Al2GaInSb4 (Pm): setting the lattice parameter a by way of the share of Sb replaced by As

For Al2GaInSb4 (Pm), where does the lattice parameter a hit 7.345 Å, to within 0.020 Å, as we vary the share of Sb replaced by As? We find out with PET-OMat-S in UPET. We're limited here, because the only settings available for a run are 0, 25, 50 and 75 %.

First we try 0 %. That gives 7.750 Å. The first run lay at the limit of the available settings, and its value is too high. Of the settings left, 50 % is taken next. The result is 7.462 Å. From the last two runs, a straight line suggests about 70 %. So 75 % is next, being the nearest we have, and it comes out at 7.334 Å. So 75 % is the setting we were after, with 7.334 Å against a target of 7.345 Å. That took three runs.